**A search over share of Al replaced by Ga for a target Poisson's ratio in AlAgS2 (P3m1)**

Aim of this experiment: find the share of Al replaced by Ga that brings the Poisson's ratio of AlAgS2 (P3m1) to 0.322 (tolerance 0.002). Method: PBEsol, as implemented in VASP 6.6.1. Keep in mind that calculations are possible at 0, 33.3, 66.7 and 100 % and at no other settings.

We start at 66.7 % and obtain 0.344. The result lies above the target. Since one run gives no direction, we probe at 100 % and get 0.364. The last two runs, joined by a straight line, point to roughly 30 %. At 33.3 %, the nearest setting available, the result is 0.327. The direction was right, but the step was too short. The next run is at 0 %, further on. It gives 0.323. This lies within the tolerance around the target of 0.322, so the search ends after four runs.